### Finding the biaxial strain in the (0001) plane that gives Na2TaNbO6 (R3) a set band gap

r2SCAN calculations in the unnamed plane-wave code are used to find the biaxial strain in the (0001) plane at which Na2TaNbO6 (R3) has a band gap of 3.279 eV, to within 0.020 eV. Calculations can be done at -3, -1.5, 0, +1.5 and +3 % only.

Starting at −1.5 %, the result is 3.396 eV. The value is above the target, and the direction is not yet known. Second run at 0 % gives 3.288 eV. That lies close enough to the target of 3.279 eV, and the search stops here after two runs.